Pt2Si (I4/mmm): thickness of a film with (101) faces needed for a given mean nearest-neighbour distance

At which thickness of a film with (101) faces does Pt2Si (I4/mmm) have a mean nearest-neighbour distance of 2.3958 Å? Tolerance 0.0002 Å. Runs use PBEsol in VASP. Settings are limited to 6.6, 9.8, 13.1 and 16.4 Å. Other values cannot be run.

Initial setting 6.6 Å. Got 2.3954 Å. Too low at the first run, which sat at the edge of the settings. So we can only go one way. The next run uses 13.1 Å. Result: 2.4021 Å. Between 6.6 Å and 13.1 Å, then. Ran 9.8 Å. Result: 2.3959 Å. Close enough to 2.3958 Å. Search done after three runs.